### Search among crystals that contain tantalum for a specified maximum zone-centre phonon frequency without LO shift

A crystal with a maximum zone-centre phonon frequency without LO shift of 618 cm⁻¹, within 20 cm⁻¹, was searched for among 14 crystals that contain tantalum. To this end, the maximum zone-centre phonon frequency without LO shift was computed with the unnamed code, using r2SCAN, for one candidate at a time.

Values of the volume per atom are available from earlier calculations for all candidates and are collected in the following table.

| candidate | structure | volume per atom (Å³) |
|---|---|---|
| Zr2TaNbN4 | P-6m2 | 11.265 |
| TaRhRu2 | P4/mmm | 14.474 |
| TaNbC2 | P-4m2 | 14.021 |
| TaNbIn2O8 | P2 | 12.094 |
| ZrTi2TaN4 | P4mm | 10.495 |
| TaGe | rock salt | 17.859 |
| TaCo2Rh | P4/mmm | 12.659 |
| Ta3AlRu2 | P4/mmm | 16.233 |
| Ba2TaFeO6 | Fm-3m | 13.366 |
| TaNbAg2 | P4/mmm | 17.304 |
| TaNbBi2 | Imm2 | 22.926 |
| ZrTaAl2 | P4/mmm | 17.761 |
| Ta3W2 | Fmmm | 17.068 |
| LiTa2Mo | Heusler | 16.232 |

The choice of the next candidate was based on earlier results for crystals that contain tantalum, according to which a larger volume per atom is mostly accompanied by a lower maximum zone-centre phonon frequency without LO shift.

1. A value of 216 cm⁻¹ was obtained for the first candidate, TaRhRu2.
2. A crystal with a smaller volume per atom was required, since the result was too low. For ZrTi2TaN4, with 10.495 Å³, the calculation yielded 616 cm⁻¹.

Since this result lies within the tolerance, the search was concluded with this crystal.